### Solution: a crystal among crystals of three elements with a set longitudinal speed of sound

Which of 11 crystals of three elements has a longitudinal speed of sound of 8.46 km/s, within 0.20 km/s? The longitudinal speed of sound is calculated with PBEsol in VASP 6.6.1, one candidate at a time. For all candidates, the mean atomic mass is known in advance:

```
candidate	mean atomic mass (u)
BaNaF3 (cubic perovskite)	43
AgAsN2 (I-42d)	53
Ta2VN3 (P-6m2)	76
Sc3InN4 (Cmmm)	38
Pb5Te4Se (R-3m)	163
MgZn5Te6 (Pmm2)	93
TiFeSb (half-Heusler)	75
TiNbGe2 (Cmmm)	72
CsAuBr3 (I4/mmm)	114
InCu2Au (P3m1)	110
SrRu2As2 (I4/mmm)	88
```

Among crystals of three elements, a higher mean atomic mass mostly goes with a lower longitudinal speed of sound, according to earlier results. We use this to choose the next candidate.

The search starts with InCu2Au, which gives 3.62 km/s.

The result is below the target. We therefore turn to a crystal with a lower mean atomic mass, namely Sc3InN4 (38 u), and obtain 8.39 km/s.

This crystal meets the target of 8.46 km/s within the tolerance, so it is the one we wanted.